To find the pressure that gives PdPtTe2 (P-3m1) a density of 10.424 g/cm³ within 0.020 g/cm³, I ran SevenNet-0 calculations in SevenNet. Runs are possible only at 0, 1, 2, 3 and 4 GPa.

At 3 GPa, the first run gives 10.619 g/cm³. The value so far is too high. Since pressure raises the density, the next run was 1 GPa, which gave 10.433 g/cm³. This lies within the tolerance of the target, which ends the search.